Among 15 crystals of space group I4_1/amd, we look for a density of 7.480 g/cm³. A deviation of up to 0.300 g/cm³ is accepted. Candidates are calculated one by one with PBEsol, using the unnamed code.

For every candidate, we already know the mean atomic mass:

| candidate | mean atomic mass (u) |
|---|---|
| Si2Sn | 58.29 |
| NaBiS2 | 74.02 |
| HoAgSe2 | 107.69 |
| Cu2PbO2 | 73.26 |
| LaGe2 | 94.72 |
| YPO4 | 30.65 |
| W2N | 127.23 |
| ZrGeO4 | 37.98 |
| Hg2Ge | 157.94 |
| Mn3O4 | 32.69 |
| MoB | 53.38 |
| Sn | 118.71 |
| NbBO4 | 27.95 |
| Li2ZnO4 | 20.47 |
| MnB | 32.87 |

Among crystals of space group I4_1/amd, earlier results link mean atomic mass and density: those with a higher mean atomic mass mostly have a higher density. This helps us pick.

We calculate Mn3O4 first. It gives 4.903 g/cm³. This is too low. So the next crystal should have a higher mean atomic mass. We take Si2Sn, with mean atomic mass 58.29 u. It gives 3.967 g/cm³. Si2Sn breaks the rule of thumb. Its result moved away from the target. Clearly mean atomic mass is not the only factor. We go on. Since the result is too low, we choose a crystal with a higher mean atomic mass. This is LaGe2, at 94.72 u. Its result is 6.760 g/cm³. A straight line through the last two results puts the target at a mean atomic mass of about 104.11 u. Of the remaining candidates, HoAgSe2 comes nearest (107.69 u). It gives 7.774 g/cm³. This crystal meets the target of 7.480 g/cm³. The search ends after four runs.